GaAlAs2 (R3m): the thickness of a film with (11-20) faces needed for a target ionisation energy

Calculations with PBE in CP2K 2026.2 determine at which thickness of a film with (11-20) faces the ionisation energy of GaAlAs2 (R3m) reaches 5.141 eV, to within 0.005 eV. Structures come from a prior relaxation with PBEsol. Only the settings 4, 8, 12.1 and 16.1 Å can be computed.

The first run, at 16.1 Å, gives 5.131 eV.

Since the first run sat at the edge of the available settings and fell short of the target, the search can move in one direction only. 8 Å comes next and yields 5.188 eV.

The target lies between the results at 8 Å and 16.1 Å, so the next run is at 12.1 Å. It gives 5.143 eV.

This is within the tolerance, so the search ends.